Target: a longitudinal speed of sound of 7.39 km/s, within 0.10 km/s, among 12 crystals that contain tungsten. Candidates are computed one by one using PET-OMat-S in UPET.

The table lists the mean nearest-neighbour distance of each candidate, taken from earlier calculations.

```
candidate         mean nearest-neighbour distance (Å)
TaW2Mo2 (C2/m)                                  2.742
TiIrWMo (F-43m)                                 2.717
TaW7 (P-4m2)                                    2.627
WMoSi2Ge2 (C2/m)                                2.653
HfV2WN4 (P3m1)                                  2.131
TaW4 (Fmmm)                                     2.752
RuW (P4/mmm)                                    2.751
TiWC (Pna2_1)                                   2.105
CrW2O9 (P4/mmm)                                 1.908
TaCo6W (P4/mmm)                                 2.532
HfWN2 (P-6)                                     2.077
Fe2WMoO8 (P2)                                   1.907
```

Following earlier results for crystals that contain tungsten, in which a larger mean nearest-neighbour distance mostly came with a lower longitudinal speed of sound, the choice is made accordingly.

The search begins with TaCo6W, at 5.66 km/s. Too low. Next is CrW2O9, with the smaller mean nearest-neighbour distance of 1.908 Å, giving 7.29 km/s. This lies close enough to the target of 7.39 km/s, which makes this crystal the answer.